Identification of a crystal with a given transverse speed of sound among crystals of space group P4/mmm

It was to be determined which of 15 crystals of space group P4/mmm has a transverse speed of sound of 4.5 km/s within 0.1 km/s. Candidates were calculated one after the other using SevenNet at the SevenNet-l3i5 level.

Known values of the mean atomic mass for the candidates are listed as follows.

| candidate | mean atomic mass (u) |
|---|---|
| RbKNb2O6 | 41 |
| Mg2ZnCdSe4 | 68 |
| NbMoCN | 54 |
| BaHfAl2O6 | 47 |
| Sr2TaRuO6 | 55 |
| MnFe6Co | 56 |
| FeGe2 | 67 |
| Ba2HfGeO6 | 62 |
| MgPbSeS | 86 |
| Sr2AsF | 67 |
| ZnAlW2 | 115 |
| FeCu3 | 62 |
| LaLuAl2O6 | 46 |
| MnFeCo6 | 58 |
| CoNi6Pd | 65 |

Among crystals of space group P4/mmm, a higher mean atomic mass has mostly been found together with a lower transverse speed of sound in earlier results. The choice of the next candidate is guided by this.

NbMoCN was calculated first, yielding a transverse speed of sound of 3.0 km/s. The value falls short of the target. Accordingly, RbKNb2O6, whose mean atomic mass is lower at 41 u, was calculated next and yielded 4.6 km/s. The target of 4.5 km/s is thus met within the tolerance, and the search is concluded after two runs.